The question here is at which thickness of a film with (10-10) faces the mean nearest-neighbour distance of VAlC2 (P6_3mc) reaches 1.928 Å, within 0.002 Å. We answer it with PBEsol calculations in Quantum ESPRESSO. Keep in mind that runs are possible only at 5.7, 8.5, 11.4 and 14.2 Å, and at no other setting.

The first run is at 5.7 Å, and it gives 1.949 Å. Starting at the edge of the available settings gave a value above what we want. Nothing lies past that edge, so the search can only continue inward, with 11.4 Å. That run gives 1.921 Å. We know the answer lies somewhere between 5.7 Å and 11.4 Å. So we pick 8.5 Å in that range and get 1.929 Å. This one is on target: 8.5 Å gives 1.929 Å. In all, we needed three runs.

Here are all the runs described above, in the order they were made.

| thickness (Å) | mean nearest-neighbour distance (Å) |
|---|---|
| 5.7 | 1.949 |
| 11.4 | 1.921 |
| 8.5 | 1.929 |